## Finding a crystal with a given density of states near the Fermi level among crystals that contain aluminium

The aim was to find, among 9 crystals that contain aluminium, one whose density of states near the Fermi level is 0.295 states/eV per atom to within 0.030 states/eV per atom, calculating candidates one after another with rev-vdW-DF2 in CP2K.

Earlier calculations provide the mean nearest-neighbour distance for the candidates, as summarised in the table.

```
candidate    structure  mean nearest-neighbour distance (Å)
AlIr3       Cu3Au type                                2.719
TaAl              Cmmm                                2.821
AlWB              Cmcm                                2.169
Al3Rh       Cu3Au type                                2.737
La2AlPtSn2        Imm2                                2.885
AlAg          I4_1/amd                                2.863
AlAg         NiAs type                                2.820
AlIn4AsN4         Imm2                                2.173
Sc2AlAg          F-43m                                2.938
```

In earlier results for crystals that contain aluminium, the density of states near the Fermi level was mostly higher where the mean nearest-neighbour distance was larger. The search uses this as a guide.

We started with TaAl, which gives 0.370 states/eV per atom.

The value is above the target, and the next candidate therefore has a smaller mean nearest-neighbour distance. For Al3Rh, with 2.737 Å, the result is 0.316 states/eV per atom.

This is within the tolerance, so the crystal sought has been found after two runs.